Calculations with PBEsol in GPAW 26.7.0 are used to determine the biaxial strain in the (0001) plane at which Ge (P6_3/mmc) reaches a mean nearest-neighbour distance of 2.4836 Å, allowing a deviation of 0.0020 Å. Calculations are available only at -2.4, -1.2, 0, +1.2 and +2.4 %, so the answer can be given only in terms of these settings.

A first calculation at 0 % gives a value of 2.4576 Å.
The value obtained so far is too low, and since stretching a crystal usually moves its atoms apart, the next run was placed at +2.4 %, which gave 2.4826 Å.
This falls within the tolerance around the target of 2.4836 Å, so the search closes after two runs.